### Screening crystals of space group P-43m for a given heat capacity at 300 K

The aim is to find, among 9 crystals of space group P-43m, one with a heat capacity at 300 K of 23 J/(K·mol of atoms) (tolerance 1 J/(K·mol of atoms)). Each candidate is calculated in turn with PBE in VASP.

Each candidate with its known mean atomic mass:

| candidate | mean atomic mass (u) |
|---|---|
| Si7Ge | 34 |
| Si7C | 26 |
| SiC7 | 14 |
| Al3BN4 | 18 |
| AlB3N4 | 14 |
| Si3C5 | 18 |
| Al4Sb3P | 63 |
| SiGe7 | 67 |
| Al4SbP3 | 40 |

The choice is guided by earlier results for crystals of space group P-43m: where the mean atomic mass is higher, the heat capacity at 300 K is mostly higher.

First up is AlB3N4: 11 J/(K·mol of atoms).

Since the value is too low, we pick Al4Sb3P with its higher mean atomic mass (63 u) and obtain 23 J/(K·mol of atoms).

That matches 23 J/(K·mol of atoms) within tolerance, and this crystal is the one looked for, found after two runs.